For CuI (zinc blende), we search for the volume per atom that yields a pressure of 9.9 GPa, allowing a deviation of 0.7 GPa. Each trial is a calculation with LDA in VASP. A run is possible at each of 22.19, 25.174, 25.483, 25.631, 27 and 27.326 Å³, and these are the only settings we can use.

A first calculation at 25.174 Å³ returns 0.2 GPa. The result up to this point is too low. It is known that a smaller volume means a higher pressure, so the setting has to be shifted accordingly, and with 22.19 Å³ the calculation gives 10.1 GPa. With this result inside the tolerance, the search stops, having taken two runs in total. An interpolation between the runs places the setting for exactly 9.9 GPa at about 22.250 Å³.